### Strain along [0001] under uniaxial stress needed for a target band gap in Ga2AsP (R3m)

Target: a band gap of 0.595 eV for Ga2AsP (R3m), within 0.020 eV. Setting varied: strain along [0001] under uniaxial stress. Method: PBE in VASP 6.6.1. The data set covers -1.5, 0, +1.5 and +3 % and no other settings.

Run 1 is at +3 %. The result is 0.459 eV. At the end setting of the first run, the value was too low. So the search can only move one way. 0 % comes next, with a result of 0.718 eV. A linear estimate from the last two runs gives about +1.4 %. We run at the nearest setting, +1.5 %, and get 0.599 eV. This is within the tolerance. The search ends here.